### Selecting from crystals of space group P3m1 by target maximum zone-centre phonon frequency without LO shift

Among 12 crystals of space group P3m1, the task is to find a crystal whose maximum zone-centre phonon frequency without LO shift is 460.6 cm⁻¹ to within 20.0 cm⁻¹. The maximum zone-centre phonon frequency without LO shift is calculated with PBE, in VASP, candidate by candidate. The table sets out the mean nearest-neighbour distance of every candidate, as known from earlier calculations.

| candidate | mean nearest-neighbour distance (Å) |
|---|---|
| AlCuO2 | 1.84 |
| CdPbTe2 | 2.94 |
| SrGaGeH | 2.14 |
| Mg5HgTe4Se2 | 2.71 |
| Mg4TeSe2S | 2.57 |
| ZnCd2HgSe4 | 2.62 |
| ScInAsN | 2.31 |
| ZrWN | 2.18 |
| SiPb3 | 2.80 |
| TiAlAg | 2.84 |
| AlGa2P2N | 2.17 |
| MgHg3Te2S2 | 2.65 |

Earlier results suggest that, within crystals of space group P3m1, the maximum zone-centre phonon frequency without LO shift is mostly lower where the mean nearest-neighbour distance is larger. This informs the next choice.

1. First comes MgHg3Te2S2. Its maximum zone-centre phonon frequency without LO shift is 325.3 cm⁻¹.
2. Too low, so the search moves to a smaller mean nearest-neighbour distance and takes Mg4TeSe2S, with 2.57 Å. The result is 349.8 cm⁻¹.
3. Drawing a straight line through the last two points gives a mean nearest-neighbour distance of roughly 2.21 Å. Nearest among the rest is ZrWN (2.18 Å), yielding 538.2 cm⁻¹.
4. The straight line through the two latest results meets the target at a mean nearest-neighbour distance near 2.34 Å. The next candidate, ScInAsN (2.31 Å), returns 453.1 cm⁻¹.

Close enough to 460.6 cm⁻¹, so this crystal is the one looked for.